Target change in volume per atom: a search across point defects in crystals that contain nitrogen

This section describes how I searched 10 point defects in crystals that contain nitrogen for a change in volume per atom of 3.6 % (within 0.1 %), computing the change in volume per atom for each candidate in turn with PET-MAD-S 1.6 in UPET. The distance to the site's neighbours of each candidate is known from earlier calculations and is listed below.

| candidate | crystal structure | defect | mean distance to neighbours (Å) |
|---|---|---|---|
| HfNbCN | R3m | B-doped, cell of 28 atoms | 2.25 |
| HfMoN2 | P-6m2 | Zr-doped, cell of 36 atoms | 2.31 |
| V2N | P-31m | O-doped, cell of 27 atoms | 2.01 |
| Sc2InN3 | P-3m1 | Mg-doped, cell of 48 atoms | 2.29 |
| Hf2Ti4C3N3 | Cm | F-doped, cell of 24 atoms | 2.32 |
| InN | rock salt | S-doped, cell of 32 atoms | 2.52 |
| Ti2NbCN2 | Immm | 25% Mo | 2.20 |
| Zr2TaNb5N5 | Pmm2 | Sn-doped, cell of 26 atoms | 2.30 |
| AlIn2N3 | Cm | 16.7% Si | 1.82 |
| GaIn6BN8 | P-42m | 8.33% Sn | 2.07 |

To choose among the candidates, I relied on earlier results for point defects in crystals that contain nitrogen: in these, the change in volume per atom is mostly larger where the distance to the site's neighbours is larger.

Starting with GaIn6BN8 with 8.33% Sn, I obtain -0.2 %. Because this is too low, I picked S-doped InN next, with a larger distance to the site's neighbours (2.52 Å). The calculation yields 3.6 %. That is within the tolerance of the target, and I stopped the search at this crystal.